The question here is which strain along [001] under uniaxial stress gives FeNiPdPt (Pmmm) a transverse strain of 0.6 %, within 0.1 %. We calculate the transverse strain with PET-OMat-S, using UPET 0.3.1. Our runs are limited to the settings -2, -1, +1 and +2 %.

The search starts at +2 %, where the result is −0.7 %.

The current value is too low, and a crystal that is stretched in one direction usually shrinks across it. The next setting is therefore +1 %. It returns −0.3 %.

Drawing a straight line through the last two results, we place the target at about −1.2 %. At −1 %, the nearest setting we can use, the result is 0.3 %.

From a linear estimate based on the last two runs, we expect the target near −2.0 %. We run at −2 %, the closest available setting, and obtain 0.7 %.

The result falls within the tolerance, so no further run is needed.

Here are all the runs described above, listed from first to last:

| strain (%) | transverse strain (%) |
|---|---|
| 2 | −0.7 |
| 1 | −0.3 |
| −1 | 0.3 |
| −2 | 0.7 |